### What share of Al replaced by In gives AlP (zinc blende) the wanted mean nearest-neighbour distance

For AlP (zinc blende) I look for the share of Al replaced by In that brings the mean nearest-neighbour distance to 2.4275 Å, give or take 0.0050 Å, using GFN1-xTB in tblite. Runs are possible at 0, 25, 50 and 100 % only, so I have to work with those points.

The first setting I try is 100 %. Result: 2.5872 Å.

With the first run at an end of the range and its value too high, only settings on one side remain. I tried 25 % and got 2.4273 Å.

That is within the tolerance, so I stop here after two runs.